The aim is to find, among 12 crystals that contain iodine, one with a minimum direct gap of 2.12 eV (tolerance 0.10 eV). Candidates are calculated one by one using PBEsol in VASP. The candidates and their formation energies, as obtained in earlier calculations, are as follows:

| candidate | formation energy (eV/atom) |
|---|---|
| Cs2LuAgI6 (Fm-3m) | -1.3945 |
| CaCdAsI (Pmm2) | -0.7218 |
| RbCaI3 (Pnma) | -1.7714 |
| Li2CuI3 (P-3m1) | -0.9278 |
| Ba2PI (R-3m) | -1.5384 |
| Ba2IN (R-3m) | -1.1613 |
| CsInI4 (Cmmm) | -0.9557 |
| AgI (wurtzite) | -0.3540 |
| SnPI (Cm) | -0.0783 |
| NaIO2F2 (Cmcm) | -1.5542 |
| Sr2IN (R-3m) | -1.2590 |
| MgScTe2I (I-4m2) | -0.8790 |

For crystals that contain iodine, earlier results link a higher formation energy to a smaller minimum direct gap in most cases, so candidates were chosen with this in mind.

1. First candidate: MgScTe2I, 0.82 eV.
2. With the result too low, the next choice is Cs2LuAgI6, which has a lower formation energy (-1.3945 eV/atom). The calculation gives 2.16 eV.

As this is close enough to the target of 2.12 eV, no further crystals were examined.